Biaxial strain in its plane as a means of fixing the maximum zone-centre phonon frequency without LO shift of HfSeS (single layer)

For HfSeS (single layer), the biaxial strain in its plane is sought that gives a maximum zone-centre phonon frequency without LO shift of 300 cm⁻¹, with a tolerance of 1 cm⁻¹. All runs use LDA in GPAW 26.7.0. Only the settings 0, +0.75, +1.5 and +2.25 % are available for the calculations.

Starting at 0 %, the calculation yields 315 cm⁻¹. The first run used an end setting of the range and its result was too high, so only settings on one side remain. The next is +1.5 %, which gives 305 cm⁻¹. Estimate (straight line through the last two runs): about +2.25 %. Next run at +2.25 %, nearest available. Result: 300 cm⁻¹. The result agrees with the target of 300 cm⁻¹ to within the tolerance, so the search is complete after three runs.